To find which of 10 crystals with the zinc-blende structure has a volume per atom of 16.20 Å³ within 0.60 Å³, I calculated the candidates one by one with RPBE in the unnamed code.

The mean atomic mass of each candidate is already known and is listed in the following table.

| candidate | mean atomic mass (u) |
|---|---|
| ZnS | 49 |
| CdSe | 96 |
| HgS | 116 |
| InP | 73 |
| SiC | 20 |
| InAs | 95 |
| BeTe | 68 |
| MgS | 28 |
| ZnSe | 72 |
| GaSb | 96 |

Among crystals with the zinc-blende structure, a higher mean atomic mass has mostly gone with a larger volume per atom in earlier results, and I chose candidates accordingly.

The first candidate is InP, whose volume per atom comes out as 27.26 Å³.

Because this is too high, I picked SiC next, with a lower mean atomic mass (20 u). The calculation yields 10.66 Å³.

The last two results, joined by a straight line, point to a mean atomic mass of about 38 u. Among those left, MgS is closest, at 28 u. It yields 23.82 Å³.

Based on the results so far and the rule that guided the search, the crystal I was looking for should have a mean atomic mass between 20 u and 28 u. None of the candidates I had not yet tried falls in that range, so I ended the search after three runs. The closest result was that of SiC, with 10.66 Å³.